## Young's modulus across a set of crystals of two elements

Among 8 crystals of two elements, a crystal with a Young's modulus within 10.0 GPa of 357.8 GPa is sought. Each candidate is calculated in turn with GAM, using VASP.

The volume per atom of each candidate, known from earlier calculations, is listed below.

| candidate | volume per atom (Å³) |
|---|---|
| TiP (rock salt) | 14.647 |
| GeO2 (I-42d) | 16.695 |
| Sc2Se3 (C2/m) | 25.654 |
| SnO2 (I-42d) | 23.369 |
| VIr (P4/mmm) | 13.787 |
| CO2 (I-42d) | 7.710 |
| GaP (rock salt) | 17.076 |
| HfIr (P4/mmm) | 17.466 |

For crystals of two elements, earlier results indicate that the Young's modulus is mostly lower where the volume per atom is larger. The choice of candidates follows this.

Starting with GaP, the result is 82.7 GPa.

Being below the target, this calls for a smaller volume per atom. VIr, at 13.787 Å³, gives 361.0 GPa.

This result lies within the tolerance, so this crystal is the one looked for.